I wanted one of 10 films that contain sulfur with an ionisation energy of 6.1 eV, within 0.1 eV. The candidates were calculated one by one with PBEsol in the unnamed plane-wave code.

For each candidate, the band gap is already available from earlier calculations:

```
candidate             crystal structure                     film  band gap (eV)
MgHgS2(010)                          Cm                    4.1 Å            2.2
In2CuAgS4(100)                      I-4                   14.0 Å            0.8
Zn7Al7Sb2P5S7(11-20)                  –  13 Å, Sb at the surface            1.5
Cu2SiS3(110)                     Cmc2_1                   10.9 Å            1.0
AlAgS2(11-20)                      P3m1                    5.2 Å            0.9
PdS2(010)                          Pbca                    5.6 Å            0.7
Cd5SeS4(11-20)                      R3m                    4.2 Å            2.0
In2CS(11-20)                       P3m1                    5.7 Å            0.2
MgCd5SeS5(10-10)                   P31m                   18.6 Å            1.6
Zn4TeSe2S(100)                    I-42m                   14.2 Å            0.6
```

Looking at earlier results for films that contain sulfur, those with a larger band gap tend to have a higher ionisation energy. I used that to pick candidates.

1. The first candidate is In2CuAgS4(100), and its ionisation energy comes out at 5.1 eV.
2. Too low means going to a larger band gap. For MgHgS2(010) (band gap 2.2 eV) the result is 6.1 eV.

This crystal fits 6.1 eV, which means the search is over after two runs.